We want to find the strain along [0001] under uniaxial stress at which AlGa3Sb4 (R3m) has a density of 4.716 g/cm³, with a tolerance of 0.006 g/cm³. To do this, we run RPBE calculations in SIESTA at several settings. The available settings are -2, -1, 0, +1 and +2 %. Any answer therefore has to be one of these values.

To start, we try 0 %, which gives 4.781 g/cm³. The result so far is too high. Since stretching a crystal usually lowers its density, the next setting should lie on the side that corrects this, so we ran +1 %, which gave 4.752 g/cm³. A linear estimate from the last two runs puts the target at roughly +2.2 %. The nearest setting available is +2 %, and the run there yields 4.720 g/cm³. This result meets the target within the tolerance, so we stopped the search at this point.